### The biaxial strain in the (0001) plane at which LaYO3 (P3m1) reaches a given static permittivity

Question: at which biaxial strain in the (0001) plane does the static permittivity of LaYO3 (P3m1) reach 23.84, within 0.20? Calculations with PBEsol in VASP answer it. The calculations can be done at 0, +1, +2 and +3 % and at no other setting.

First run: 0 %, giving 21.71.

The first run used a setting at one end of the range. Its result was too low. Only settings on one side remain. The next run uses +1 % and gives 22.81.

From the last two runs, a straight line puts the target at about +1.9 %. At +2 % the value is 23.81.

This lies within the tolerance. The search ends.